It is to be determined which of 12 crystals that contain vanadium reaches an electron–phonon coupling constant of 1.278, with a tolerance of 0.040. The calculations are run one candidate at a time in the unnamed plane-wave code, with r2SCAN. Values of Drude plasma energy, known for each candidate from previous calculations, are summarised in the following table.

```
candidate  structure  Drude plasma energy (eV)
TiTaVN3          P-6                      3.18
Ta3VN2          P3m1                      5.24
V3Mo2           R-3m                      5.51
VMo2N3           R32                      6.04
VWN2           P-6m2                      5.39
V3Pd2         I4/mmm                      4.55
VW         CsCl type                      7.82
TaV           P4/mmm                      6.66
TaVC2          P-3m1                      4.38
V2Ga          I4/mmm                      4.04
TiVIrMo        F-43m                      2.86
TaV        CsCl type                      8.16
```

Among crystals that contain vanadium, a higher Drude plasma energy has mostly been found together with a larger electron–phonon coupling constant in earlier results. The choice of the next candidate was guided by this. The first candidate is V3Pd2, for which 0.427 is obtained. The result is below the target. TaV (CsCl type), whose Drude plasma energy is higher (8.16 eV), is calculated next, and 1.272 is obtained. The target of 1.278 is met within the tolerance, so this crystal is the one that was looked for.